## TiTa2VC4 (P2/m): adjusting biaxial strain in the (001) plane to reach a required density

Problem: determine the biaxial strain in the (001) plane that gives TiTa2VC4 (P2/m) a density of 9.88 g/cm³ ± 0.02 g/cm³. Method: PBE, as run in CP2K. Runs can be carried out at 0, +1, +2 and +3 %, and at no other setting.

We begin at 0 %, which yields 10.16 g/cm³. Result so far: too high. Physical basis for the next step: stretching a crystal usually lowers its density. Next setting: +2 %, giving 9.88 g/cm³. This meets the target: at +2 %, the value is 9.88 g/cm³. The search took two runs.